This section determines, by LDA calculations in the unnamed plane-wave code, the pressure that brings the lattice parameter c of WMoO6 (P4/mmm) to 7.54 Å with a tolerance of 0.01 Å. The available runs are restricted to 0, 3, 6 and 12 GPa.

The search begins at 3 GPa, where the value is 7.51 Å. It is known that pressure usually shortens the lattice parameters. With the present value too low, the search therefore moves to 0 GPa, which returns 7.54 Å. The target is reached to within tolerance, and the search ends.